### Which of the crystals that contain arsenic has the wanted shear modulus

Our goal is a crystal with a shear modulus of 46.77 GPa, allowing 3.00 GPa either way. There are 11 crystals that contain arsenic to choose from, and each calculation, done with PET-MAD-S 1.6 in UPET, covers one of them.

Earlier calculations give the mean nearest-neighbour distance for each candidate, as listed here.

| candidate | structure | mean nearest-neighbour distance (Å) |
|---|---|---|
| Ca3Ag3AsP2 | P-6 | 2.779 |
| GaAlAs2 | Cm | 2.455 |
| Al3AsP2 | Cc | 2.385 |
| Mg4As2O9 | P-3c1 | 1.877 |
| Nb4AsP3 | C2 | 2.546 |
| BaSrHgAs2 | P3m1 | 3.029 |
| Ga4As3N | P-43m | 2.203 |
| AlGa2InBi2As2 | Pm | 2.552 |
| AlGa2InSb3As | Pm | 2.603 |
| Al3GaSb2AsP | Pm | 2.477 |
| AlGaInAs3 | I4mm | 2.543 |

For crystals that contain arsenic, earlier results show the mean nearest-neighbour distance and the shear modulus mostly moving in opposite directions, so a larger mean nearest-neighbour distance suggests a lower shear modulus. That guides our choice.

Starting with Mg4As2O9, we get 97.06 GPa. Too high a result points to a larger mean nearest-neighbour distance, and Al3GaSb2AsP, at 2.477 Å, is calculated next, yielding 33.42 GPa. Using a linear estimate through the last two points, we aim for a mean nearest-neighbour distance of about 2.351 Å. That leads us to Al3AsP2, with 2.385 Å, and the result is 44.98 GPa. This crystal meets the target, and we have found it after three runs.